Task: find which of 9 crystals that contain sulfur has a band gap of 0.8 eV, within 0.1 eV. The band gap is calculated for one candidate at a time with LDA in VASP. The candidates and their formation energies, as obtained in earlier calculations, are listed here.

```json
[
  {"candidate": "GaInSeS (P-6m2)", "formation energy (eV/atom)": -0.54},
  {"candidate": "MgCdSeS (P3m1)", "formation energy (eV/atom)": -0.97},
  {"candidate": "FeNiS4 (P2/m)", "formation energy (eV/atom)": -0.66},
  {"candidate": "TaWSeS3 (P3m1)", "formation energy (eV/atom)": -1.01},
  {"candidate": "Cd2Sn2Se3S (R3m)", "formation energy (eV/atom)": -0.46},
  {"candidate": "Ga2CdS4 (I-4)", "formation energy (eV/atom)": -0.77},
  {"candidate": "AlCuSeS (R3m)", "formation energy (eV/atom)": -0.71},
  {"candidate": "SrSeS (Cc)", "formation energy (eV/atom)": -1.46},
  {"candidate": "SrCaS2 (R-3m)", "formation energy (eV/atom)": -2.32}
]
```

In earlier results for crystals that contain sulfur, formation energies and band gaps mostly moved in opposite directions: a higher formation energy, a smaller band gap. This trend guides the selection here. First candidate: FeNiS4. Calculated band gap: 0.0 eV. This is too low, so a crystal with a lower formation energy is next: TaWSeS3, with -1.01 eV/atom. It gives 0.0 eV. Since the result is below target, SrSeS is chosen for its lower formation energy of -1.46 eV/atom. It gives 0.8 eV. That matches the target of 0.8 eV, so this crystal is the one sought. The search is complete after three runs.